Picking a crystal by its density among crystals of space group Pm that contain sulfur

So we have 17 crystals of space group Pm that contain sulfur to pick from. Target density: 6.56 g/cm³, tolerance 0.10 g/cm³. Calculations are PET-MAD-S 1.6+D3(BJ) in UPET, one crystal at a time. First, the mean atomic mass. We already have it for all of them:

```
candidate      mean atomic mass (u)
Mo4Te2Se3S3                      81
Cd4TeSeS2                        90
Bi4Sb4TeSe6S5                   104
SbAsSeSI2                        94
Bi2Sb2Se3S3                      99
Bi4Te3Se2S                      141
NbReMo2S8                        61
ZnCd3SeS3                        72
BaSr7Zn4S12                      58
Sn2Se3S                          84
ZrPtSe2S2                        85
WMoSeS3                          76
Mg4Se3S                          46
Mg3CdSe2S2                       51
Mg7CdTe2Se2S4                    51
In2Bi2Te3S3                     113
Bi2Sb2Te5S                      133
```

Earlier results for crystals of space group Pm that contain sulfur show a pattern. Those with a higher mean atomic mass mostly have a higher density. We use that to pick the next candidate.

Let's begin with Sn2Se3S. We get 5.54 g/cm³.

Below target. Next is Bi4Sb4TeSe6S5, whose mean atomic mass is higher, at 104 u. We get 6.35 g/cm³.

Draw a straight line through the last two results. Target at a mean atomic mass of about 109 u. So we take In2Bi2Te3S3, whose mean atomic mass is 113 u. That gives 6.55 g/cm³.

This crystal fits. The search ends here.